# Finding the biaxial strain in the (0001) plane that gives SiO2 (P3_121) the wanted volume per atom

To find the biaxial strain in the (0001) plane that gives SiO2 (P3_121) a volume per atom of 12.356 Å³ (within 0.030 Å³), I ran LAMMPS with rigid-ion Morse at several settings. We can only run it at -1.5, -0.75, 0, +0.75 and +1.5 %.

I started at +1.5 %. That gave 13.041 Å³.

So far the value is too high. Since stretching a crystal usually gives it more volume, the next setting should be +0.75 %. It gives 12.868 Å³.

A straight line through the two latest results hits the target near -1.47 %. The nearest setting is -1.5 %, and there the result was 12.362 Å³.

This lies within the tolerance of the target. The search took three runs.